Which of the crystals that contain iodine has the wanted refractive index

The search covers 13 crystals that contain iodine for a refractive index of 2.02, within 0.06. Each candidate is run separately with PBE+D3(BJ) in the unnamed plane-wave code.

Each candidate's band gap, taken from earlier calculations:

| candidate | structure | band gap (eV) |
|---|---|---|
| Be2I3Br | Cm | 4.1 |
| ZrHfI8 | P2 | 1.8 |
| Sc2I3Br3 | R3 | 2.1 |
| CaPb3I8 | P-3m1 | 2.6 |
| BiSI | Pnma | 1.7 |
| CdPbI4 | P3m1 | 1.9 |
| BeI2 | Ibam | 3.8 |
| SbI3 | R-3 | 2.0 |
| LiYI2F2 | R3m | 1.5 |
| ZrHfP2I2 | Pm | 1.4 |
| BiSbS2I2 | Pmn2_1 | 1.6 |
| ZrPI | P3m1 | 1.4 |
| Au2IBr | I4_1md | 1.7 |

Among crystals that contain iodine, those whose band gap is larger have mostly shown a lower refractive index in earlier results. The search uses this as a guide.

First up is Be2I3Br, at 1.92.

The result is too low. Next comes BeI2, whose band gap is smaller (3.8 eV). It gives 1.98.

With this result the search has found its crystal, after two runs.